# A beginner's guide to choosing among crystals that contain iron by maximum zone-centre phonon frequency without LO shift

Using r2SCAN in GPAW 26.7.0, we calculate the maximum zone-centre phonon frequency without LO shift of one candidate at a time, looking among 16 crystals that contain iron for one that gives 424.65 cm⁻¹ within 60.00 cm⁻¹.

Here is the mean nearest-neighbour distance for each candidate, as found in earlier calculations.

```
candidate     structure  mean nearest-neighbour distance (Å)
Sr2FeH6           Fm-3m                                1.841
FeSe2              Pnnm                                2.363
SrFe2As2         I4/mmm                                2.496
HfCrFe2          P4/mmm                                2.491
NbFeSb     half-Heusler                                2.567
Fe2CoGe           F-43m                                2.471
FeB2               Pnma                                1.827
Ca2FeH6           Fm-3m                                1.791
MnFe            WC type                                2.413
Mg2FeH6           Fm-3m                                1.704
VAlFe2          Heusler                                2.459
FeSi              P2_13                                2.266
TaFeSb     half-Heusler                                2.563
AlFeCo2         Heusler                                2.456
FeCo2Ge         Heusler                                2.473
Fe2CoPb           F-43m                                2.645
```

For crystals that contain iron, earlier results suggest that a larger mean nearest-neighbour distance usually goes with a lower maximum zone-centre phonon frequency without LO shift. This helps us decide which candidate to try.

First up is Sr2FeH6, for which we obtain 1656.82 cm⁻¹. To bring the value down toward the target, we try FeCo2Ge, with a larger mean nearest-neighbour distance of 2.473 Å. The result is 252.86 cm⁻¹. A linear estimate from the last two results suggests a mean nearest-neighbour distance of about 2.396 Å. Among the crystals still left, MnFe is nearest, at 2.413 Å. Its result is 244.00 cm⁻¹. Against our expectation, MnFe gives a result further from the target. Clearly more than the mean nearest-neighbour distance matters here, and we carry on. To bring the value up toward the target, we try FeSe2, with a smaller mean nearest-neighbour distance of 2.363 Å. The result is 316.03 cm⁻¹. Too low. The next candidate should have a smaller mean nearest-neighbour distance, so we take FeSi, at 2.266 Å, and get 483.69 cm⁻¹. This crystal matches the target closely enough, and the search is complete.